## Bi2Sb4Te6Se3 (single layer): biaxial strain in its plane required for a specified minimum direct gap

Calculations with PBEsol in GPAW are used to find the biaxial strain in its plane at which Bi2Sb4Te6Se3 (single layer) has a minimum direct gap of 0.835 eV, within 0.020 eV. The crystal structures were relaxed beforehand with a different method, PBE. The set of permitted settings is limited to 0, +1, +2 and +4 %.

The first run, at 0 %, gives 0.956 eV. With the first run at an end of the range and its value too high, only one direction is left to explore. The workflow continues with +2 %: 0.722 eV.

A straight line through the last two runs reaches the target at about +1.0 %. The nearest available setting is +1 %, which gives 0.839 eV. This is within the tolerance of the target, and the search ends after three runs.